Which biaxial strain in the (110) plane gives TiVO4 (I-4m2) a mean nearest-neighbour distance of 1.9165 Å, within 0.0006 Å? Each run is a PBEsol calculation in Quantum ESPRESSO. The available settings are -2, -1, 0, +1 and +2 %, and no runs can be made at other values.

Starting at 0 %, the result is 1.9094 Å.

The last result is too low, and stretching a crystal usually moves its atoms apart. The next run therefore uses +1 % and gives 1.9126 Å.

The last two points put the target near +2.2 % on a straight line. Run at +2 %, the nearest available, gives 1.9161 Å.

This is within the tolerance, so the search ends.